Searching crystals of three elements for a target formation energy

The target is a formation energy of -1.920 eV/atom, within 0.080 eV/atom. The candidates are 12 crystals of three elements. Each is calculated in turn with PBEsol in Quantum ESPRESSO. Earlier calculations give the mean nearest-neighbour distance of each candidate. The table lists these values.

| candidate | structure | mean nearest-neighbour distance (Å) |
|---|---|---|
| CdSnO3 | R-3 | 2.090 |
| Al2CO | I-42d | 1.928 |
| NaGaSe2 | I4/mcm | 2.619 |
| TiSnO4 | Cmmm | 1.979 |
| AlCuO2 | Pna2_1 | 1.820 |
| Ti6CN5 | C2/m | 2.093 |
| Zr3HfN4 | Pm-3m | 2.269 |
| Cu3SeS2 | P-6m2 | 2.238 |
| Al2InAs3 | P3m1 | 2.481 |
| Na3LiS4 | P-6m2 | 2.477 |
| NaLi2F3 | P2_1/m | 2.017 |
| Hf2NiRu | P4/mmm | 2.743 |

Earlier results for crystals of three elements show a pattern. Those with a larger mean nearest-neighbour distance mostly have a higher formation energy. This guides the choice.

1. First candidate: Hf2NiRu, with a formation energy of -0.571 eV/atom.
2. This is too high. So a crystal with a smaller mean nearest-neighbour distance comes next. That is Cu3SeS2, with a mean nearest-neighbour distance of 2.238 Å. It gives -0.196 eV/atom.
3. This result of Cu3SeS2 runs against the guide. So the mean nearest-neighbour distance is not the only thing that counts. We go on with the search. To bring the result down, we choose a crystal with a smaller mean nearest-neighbour distance, AlCuO2 at 1.820 Å, which gives -1.906 eV/atom.

This matches the target of -1.920 eV/atom. The crystal sought is found after three runs.